Task: find the strain along [1-100] under uniaxial stress at which the volume per atom of SiGe3O8 (R-3) reaches 8.660 Å³, within 0.004 Å³. We answer this with rigid-ion Morse calculations in LAMMPS. Pick the setting from this list: -1.6, -0.8, 0, +0.8 and +1.6 %. Other values cannot be run.

Run 1 is at +0.8 %. We get 8.723 Å³.
The current value is too high. Because stretching a crystal usually gives it more volume, the next setting is −0.8 %. This run gives 8.674 Å³.
A straight line through the last two runs reaches the target at about −1.26 %. The nearest available setting is −1.6 %. It gives 8.662 Å³.
That meets the target of 8.660 Å³. No more runs are needed.